Goal of this workflow: a density of 4.712 g/cm³ (within 0.010 g/cm³) for NaNiSe2 (C2/c), reached by adjusting the biaxial strain in the (001) plane. Each run is a PBEsol calculation in VASP. Calculations are possible at -2, -1, 0, +1 and +2 %, and at no other settings.

To begin, we calculate at 0 %. The result is 4.815 g/cm³.

Running +1 % next gives 4.763 g/cm³. This setting was chosen because the value was too high and stretching a crystal usually lowers its density.

A straight line through the last two runs reaches the target at about +2.0 %. The nearest available setting is +2 %, which gives 4.707 g/cm³.

This is within the tolerance of the target, so the search stops here.